The task is to identify which of 13 films that contain nitrogen has a minimum direct gap within 0.070 eV of 1.087 eV, calculating the minimum direct gap with LDA in VASP for one candidate at a time. Values of mean nearest-neighbour distance from earlier calculations are available for all candidates and are shown in the following table.

| candidate | crystal structure | film | mean nearest-neighbour distance (Å) |
|---|---|---|---|
| GaB2AsN2(010) | Cm | 7.5 Å | 1.67 |
| GaAlN2(11-20) | P3m1 | 9.4 Å | 1.85 |
| Si6AsN5O3(110) | – | 14 Å, As at the surface | 1.70 |
| In3As2N(11-20) | P3m1 | 6.0 Å | 2.35 |
| Si2N2O(110) | – | 14 Å, N at the surface | 1.65 |
| Si6SbN5O3(110) | – | 14 Å, Sb at the surface | 1.72 |
| InAlN2(110) | I-42d | 8.2 Å | 1.90 |
| TaNO(001) | P2_1/c | 10.1 Å | 1.96 |
| Al2Ga2In2As5N(11-20) | – | 8 Å, N at the surface | 2.28 |
| ScAlN2(11-20) | P-6m2 | 3.5 Å | 1.92 |
| Li2TaNbN4(010) | C2/m | 7.6 Å | 2.01 |
| GaInAsN(11-20) | R3m | 3.6 Å | 2.07 |
| InN(10-10) | wurtzite | 6.1 Å | 2.05 |

The search draws on a trend seen earlier for films that contain nitrogen: a larger mean nearest-neighbour distance mostly comes with a smaller minimum direct gap.

For Li2TaNbN4(010), the first candidate, the minimum direct gap comes out at 0.490 eV.

The result falls short of the target. Moving to a smaller mean nearest-neighbour distance, we take GaAlN2(11-20) (1.85 Å), which gives 2.400 eV.

The last two results, on a straight line, place the target near a mean nearest-neighbour distance of 1.96 Å. We take TaNO(001), the closest of the rest at 1.96 Å, and obtain 1.734 eV.

With three runs completed, the results and the guiding rule narrow the mean nearest-neighbour distance of the wanted crystal to the range from 1.96 Å to 2.01 Å. The candidate list contains no untried crystal in this range, so the search ends here. The nearest result was 0.490 eV, for Li2TaNbN4(010).